We have 8 crystals of space group Pnnm and want one with a band gap of 1.2 eV, give or take 0.2 eV. The band gap is obtained from SCAN calculations in VASP, for one candidate after another.

Earlier calculations give the following values of mean nearest-neighbour distance for the candidates.

```
candidate,mean nearest-neighbour distance (Å)
MgCl2,2.47
Cs2O,2.83
FeSe2,2.36
SrCl2,2.88
OsSe2,2.45
CdCl2,2.61
FeB4,1.75
CaCl2,2.73
```

In earlier results for crystals of space group Pnnm, candidates with a larger mean nearest-neighbour distance have mostly had a larger band gap, which points the search in a useful direction.

The search begins with CaCl2, which gives 6.1 eV. That is too high, so next we take a crystal with a smaller mean nearest-neighbour distance: FeB4, whose mean nearest-neighbour distance is 1.75 Å. It gives 0.0 eV. The value is below the target, so we turn to a crystal with a larger mean nearest-neighbour distance. For FeSe2, at 2.36 Å, the result is 1.1 eV. Since the result lies within the tolerance, this is the crystal sought and no further candidates need checking.